The question for Ru (hcp) is at which share of Ru replaced by Ir its maximum zone-centre vibration frequency reaches 262 cm⁻¹, within 2 cm⁻¹. I am answering it with PBEsol calculations in the unnamed code. I have set up calculations at 0, 25, 50, 75 and 100 % only. Settings between these values are not possible.

I started at 0 %, which gives 266 cm⁻¹.

Since the first value, taken at one end of the available settings, was too high, the remaining candidates all lie on a single side. Next comes 50 %, and it gives 243 cm⁻¹.

With the target bracketed by 0 % and 50 %, I chose 25 % between them. The result is 256 cm⁻¹.

The search stops here without success. Between the neighbouring settings 0 % and 25 %, the result passes the target of 262 cm⁻¹, but neither of them comes within the tolerance. Of the two, 0 % is closer, giving 266 cm⁻¹. Linear interpolation between their results puts the target at about 10 %.